The question here concerns Al2Ga3InP6 (P-4m2): what biaxial strain in the (110) plane brings its mean nearest-neighbour distance to 2.3767 Å, give or take 0.0010 Å? Calculations with PET-OMat-S, carried out in UPET, provide the answer. In answering it, we can draw only on calculations at -3, -2, -1 and 0 %, the settings at which runs are possible.

We begin at 0 %, where the calculation yields 2.4030 Å. The result up to this point is too high. It is known that stretching a crystal usually moves its atoms apart, so the setting has to be shifted accordingly, and with −1 % the calculation gives 2.3945 Å.

If the last two results are joined by a straight line, the target falls at about −3.1 %. The closest setting on offer is −3 %, which gives 2.3774 Å. This meets the target of 2.3767 Å within the tolerance, and so the search is finished.

The runs described above are gathered in the table that follows, arranged in the order in which they were performed.

```
strain (%)	mean nearest-neighbour distance (Å)
0	2.4030
-1	2.3945
-3	2.3774
```